### Searching films with (010) faces for a chosen electron affinity

We have 16 films with (010) faces and want one with an electron affinity of 3.36 eV, within 0.07 eV. The electron affinity is calculated for one candidate at a time, with revPBE using SIESTA. The crystal structures were relaxed beforehand with PBEsol, a different method from the one used for these values.

Each candidate's band gap has been calculated before, and the values are summarised below.

<table>
<tr><th>candidate</th><th>crystal structure</th><th>film</th><th>band gap (eV)</th></tr>
<tr><td>Na2MnCl4(010)</td><td>Pbam</td><td>11.7 Å</td><td>2.185</td></tr>
<tr><td>HfTiO4(010)</td><td>P2_12_12</td><td>10.2 Å</td><td>2.917</td></tr>
<tr><td>Li2TiO3(010)</td><td>C2/c</td><td>8.6 Å</td><td>2.175</td></tr>
<tr><td>AlGaInAs3(010)</td><td>Cm</td><td>6.2 Å</td><td>0.388</td></tr>
<tr><td>Pb5Te3Se2(010)</td><td>C2/m</td><td>12.6 Å</td><td>1.014</td></tr>
<tr><td>Al2GaIn3As3P3(010)</td><td>Cm</td><td>18.4 Å</td><td>1.155</td></tr>
<tr><td>Ca2CuO3(010)</td><td>Immm</td><td>7.6 Å</td><td>0.576</td></tr>
<tr><td>Y3AlO6(010)</td><td>Cm</td><td>3.5 Å</td><td>3.264</td></tr>
<tr><td>Si3Ge(010)</td><td>Cc</td><td>6.7 Å, H-capped</td><td>0.649</td></tr>
<tr><td>Ag2Te(010)</td><td>P2_1/c</td><td>6.6 Å</td><td>0.579</td></tr>
<tr><td>Ge2Sb2Te5(010)</td><td>Cm</td><td>6.0 Å</td><td>0.478</td></tr>
<tr><td>Si4GeC3(010)</td><td>Cm</td><td>8.0 Å</td><td>0.568</td></tr>
<tr><td>CsPbI3(010)</td><td>Pnma</td><td>7.1 Å</td><td>2.576</td></tr>
<tr><td>ScAlN2(010)</td><td>C2/m</td><td>7.6 Å</td><td>0.699</td></tr>
<tr><td>La2MgTiO6(010)</td><td>P2_1/c</td><td>8.4 Å</td><td>3.049</td></tr>
<tr><td>Na2LiN3O6(010)</td><td>Imm2</td><td>5.1 Å</td><td>2.352</td></tr>
</table>

Since earlier results for films with (010) faces show that a larger band gap mostly goes with a smaller electron affinity, we can use the band gap to guide the choice.

Our first choice is Si3Ge(010), and its electron affinity turns out to be 3.54 eV. This is above the target. A larger band gap should help. Pb5Te3Se2(010) has a band gap of 1.014 eV, and its result is 3.33 eV. This crystal therefore meets the target, and the search stops after two runs.